# A survey of crystals of space group I4/mmm for a chosen shear modulus

Out of 15 crystals of space group I4/mmm, we look for a crystal whose shear modulus comes to 40 GPa, allowing 6 GPa. Its shear modulus is computed candidate by candidate with PET-OMat-S in UPET.

Each candidate's volume per atom is available from earlier calculations, and the table that follows sets these values side by side.

| candidate | volume per atom (Å³) |
|---|---|
| Al4Co2AgRu | 13.2 |
| Y2InN3 | 14.3 |
| W2MoSi6 | 13.6 |
| Ti2VCN2 | 9.5 |
| Fe2NiO3 | 10.2 |
| Ca4Bi2O | 27.0 |
| V8Pt | 13.6 |
| K2CdCl4 | 31.4 |
| ZrH2 | 9.2 |
| Ag3AuCl4 | 22.2 |
| Ti2AlCu | 15.2 |
| AlMo2 | 15.6 |
| AlCu3Pt4 | 13.9 |
| La12AlGaAs2 | 29.5 |
| ZrHf4C5 | 12.6 |

Earlier results for crystals of space group I4/mmm show that those with a larger volume per atom mostly have a lower shear modulus. This trend guides the choice of which candidate to try next. The first candidate is K2CdCl4, and its shear modulus comes out as 8 GPa. Since the value lies below the target, we turn to a crystal with a smaller volume per atom, namely Ca4Bi2O with 27.0 Å³, and obtain 29 GPa. If the last two results are joined by a straight line, the target falls at a volume per atom of about 24.7 Å³. The nearest candidate still available is Ag3AuCl4, at 22.2 Å³, with a result of 5 GPa. Contrary to the rule of thumb, Ag3AuCl4 takes us further from the target. The volume per atom evidently does not decide everything, and we carry on. Because the last value is too low, the next candidate should have a smaller volume per atom. Ti2AlCu, at 15.2 Å³, is chosen and yields 38 GPa. With that, the search is over, since this crystal matches the target within the tolerance after four runs.